At which shear strain between [0001] and [1-100] does the mean nearest-neighbour distance of Co3Ge2S2 (R-3m) reach 2.2227 Å, within 0.0007 Å? Calculations with LDA in CP2K 2026.2 answer this. Each candidate setting must come from this list: 0, +2.25, +4.5 and +6.75 %.

A first calculation at +2.25 % yields 2.2173 Å. The value falls short, but a single point gives no direction. A second run at +4.5 % yields 2.2124 Å.

A linear estimate places the target around −0.2 %. We take the nearest setting, 0 %, and obtain 2.2223 Å. The value falls inside the tolerance around the target, which ends the search after three runs.

For reference, the table gathers all of these runs in the order they happened.

```
strain (%)  mean nearest-neighbour distance (Å)
2.25                                     2.2173
4.5                                      2.2124
0                                        2.2223
```